We look for a crystal among 8 films that contain germanium whose work function is 4.258 eV, to within 0.010 eV. Each candidate is calculated separately with PBEsol, using the unnamed code. The table below lists the mean nearest-neighbour distance of each candidate, known from earlier calculations.

| candidate | crystal structure | film | mean nearest-neighbour distance (Å) |
|---|---|---|---|
| Pt5Si4Ge(110) | – | 8 Å, Ge at the surface | 2.36 |
| Si2Ge3C(11-20) | P3m1 | 7.4 Å | 2.17 |
| TaGe2(11-20) | P6_222 | 6.6 Å | 2.61 |
| Ni9Si16Ge2(311) | – | 15 Å, Ge at the surface | 2.29 |
| Ti5Al12Co5Ge8(010) | – | 10 Å, Ge at the surface | 2.51 |
| WMoSi2Ge2(010) | Amm2 | 4.6 Å | 2.53 |
| YPd2Ge2(100) | I4/mmm | 8.4 Å | 2.56 |
| NiPdGe2(010) | P2_1/m | 7.0 Å | 2.35 |

Previous results for films that contain germanium suggest a rule we can use here: a larger mean nearest-neighbour distance mostly comes with a smaller work function. We pick candidates accordingly. Run 1: Pt5Si4Ge(110), which gives 4.713 eV. Since we are above the target, we move to a larger mean nearest-neighbour distance. TaGe2(11-20), at 2.61 Å, gives 4.263 eV. This value matches the target of 4.258 eV, so the crystal is the one sought, and we stop here.